# Finding the share of Cl replaced by H at which KCl (rock salt) reaches a target Debye temperature

The aim of this numerical experiment is to find the share of Cl replaced by H at which the Debye temperature of KCl (rock salt) reaches 251 K, within 4 K, using PET-OMAD-S calculations in UPET. Within the present set of calculations, the setting can take only the values 0, 25, 50, 75 and 100 %, and values in between are not accessible.

At 50 %, the starting point of the search, the result is 263 K.

This value is too high, and since a single run does not show which way to go, a second run is made at 25 %. It gives 252 K. The result therefore agrees with the target of 251 K within the tolerance, and no further runs are needed.